## Biaxial strain in the (0001) plane and the volume per atom of TiSiC2 (R3m)

Calculations with PBEsol in Quantum ESPRESSO are used to find the biaxial strain in the (0001) plane at which TiSiC2 (R3m) attains a volume per atom of 11.716 Å³, to within 0.020 Å³. Runs can be carried out at -0.75, 0, +0.75 and +1.5 %, and at no other setting.

The opening run is made at 0 % and gives 11.587 Å³. The value obtained so far is too low. Since stretching a crystal usually gives it more volume, the next run uses +0.75 %, which gives 11.713 Å³. The target of 11.716 Å³ is thereby met within the tolerance, and the search ends after two runs.